Task: find which of 12 crystals that contain arsenic had a minimum direct gap of 1.061 eV, within 0.060 eV. The minimum direct gap was calculated with r2SCAN in VASP, one candidate at a time. Earlier calculations had given the mean nearest-neighbour distance for every candidate. These values are listed below.

```
candidate	structure	mean nearest-neighbour distance (Å)
Ga2CdGeAs4	I-42m	2.47
CsSr2AsCl2	P-6m2	3.21
Al2In2SbAs3	Pm	2.53
HfGeSn2As4	Cm	2.51
Mg3Pb2As2O2	I4/mmm	2.45
K4CdAs2	R-3m	3.00
Al4AsP3	Pmm2	2.38
ZnSiAsP	Cc	2.31
Al5As4P	Cm	2.42
In4AsP3	Amm2	2.57
AlGa2InAs4	Pm	2.48
Al4AsP3	Pm	2.38
```

Previous results for crystals that contain arsenic had shown that the minimum direct gap was mostly smaller where the mean nearest-neighbour distance was larger. This was used to pick candidates. The first crystal calculated was AlGa2InAs4, with a result of 0.647 eV. Below target, so the search went to ZnSiAsP, whose mean nearest-neighbour distance of 2.31 Å is smaller. Result: 1.431 eV. Since the value was too high, the next candidate needed a larger mean nearest-neighbour distance. Ga2CdGeAs4, at 2.47 Å, was run and gave 0.419 eV. Result too low. Moved to a smaller mean nearest-neighbour distance with Al4AsP3 (Pmm2) (2.38 Å): 1.792 eV. The last two results, joined by a straight line, placed the target near a mean nearest-neighbour distance of 2.43 Å. The nearest candidate left, Al5As4P at 2.42 Å, was run next and gave 2.285 eV. The result for Al5As4P moved away from the target, against the rule of thumb, so the mean nearest-neighbour distance was not all that counted. The search went on. To bring the value down toward the target, a larger mean nearest-neighbour distance was tried: Mg3Pb2As2O2, at 2.45 Å, which gave 1.117 eV. That matched the target of 1.061 eV within the tolerance, and the search among crystals stopped here.